Question: which of 15 crystals of space group Pmm2 has a minimum direct gap of 1.95 eV, within 0.10 eV? Minimum direct gap was calculated one candidate at a time with HSE06@PBE in GPAW. Geometries come from an earlier relaxation with r2SCAN.

The table lists the candidates and their mean atomic mass, which is known in advance.

| candidate | mean atomic mass (u) |
|---|---|
| TaNbSe5 | 96 |
| Mg2ZnHgTe3S | 91 |
| AlGaAsP | 51 |
| K2TaNbO6 | 45 |
| Al2InP3 | 44 |
| Li2TaNbO6 | 38 |
| Zn3HgTe2Se2 | 101 |
| Cs2TaNbO6 | 64 |
| Mg2Zn2Te3S | 74 |
| Rb2TaNbO6 | 54 |
| Na2TaNbO6 | 42 |
| Si3Ge5 | 56 |
| TaNbS5 | 62 |
| NaZr2AlO6 | 33 |
| Al3In3Sb5As | 92 |

The choice is guided by earlier results for crystals of space group Pmm2, where a higher mean atomic mass mostly came with a smaller minimum direct gap. Starting with K2TaNbO6, the minimum direct gap comes out as 3.97 eV. Since the value is too high, a higher mean atomic mass is needed. Mg2ZnHgTe3S, with 91 u, gives 1.41 eV. From a straight-line estimate the target should lie at a mean atomic mass of about 81 u. Next is Mg2Zn2Te3S (74 u), giving 2.01 eV. That is close enough to 1.95 eV to be within the tolerance, so this crystal is the one sought.